**Selecting from films with (11-20) faces by electron affinity**

Using PBEsol in VASP, we calculate the electron affinity of one candidate after another from 12 films with (11-20) faces until one comes within 0.1 eV of 3.3 eV. The following table shows the band gap of the candidates, as found in earlier calculations.

```
candidate	crystal structure	film	band gap (eV)
Hg5Se2S3(11-20)	R3m	6.4 Å	1.066
LiSbTe2(11-20)	R-3m	8.5 Å	0.598
ScP(11-20)	P6_3/mmc	3.7 Å	0.952
Al2Ga2InAs5(11-20)	R3m	4.1 Å	1.651
Si4GeC(11-20)	P3m1	3.6 Å	0.538
ScGaN2(11-20)	P3m1	6.7 Å	2.009
Cd2HgS3(11-20)	P3m1	4.1 Å	1.754
Cd4HgSe4S(11-20)	R3m	6.4 Å	1.303
AlGa4Sb5(11-20)	R3m	4.3 Å	1.018
GaIn3P4(11-20)	R3m	4.1 Å	1.743
AlGaAsP(11-20)	P3m1	7.9 Å	1.579
KNaF2(11-20)	R-3m	7.0 Å	4.893
```

Within films with (11-20) faces, earlier calculations suggest that a larger band gap usually comes with a smaller electron affinity. That tendency guides which candidate is tried next.

For the first candidate, KNaF2(11-20), the electron affinity comes out at 1.0 eV. That is too low, so the next candidate is a crystal with a smaller band gap: Cd2HgS3(11-20), whose band gap is 1.754 eV. It gives 4.0 eV. Assuming a straight line through the last two results gives an estimated band gap of 2.486 eV. Of the candidates still open, ScGaN2(11-20), with 2.009 eV, is closest. It gives 2.5 eV. The search ends here without a match. Judging by the results so far and the rule that guided the search, the crystal sought should have a band gap between 1.754 eV and 2.009 eV, yet none of the candidates still untried falls in that range. The closest result was that of Cd2HgS3(11-20), at 4.0 eV.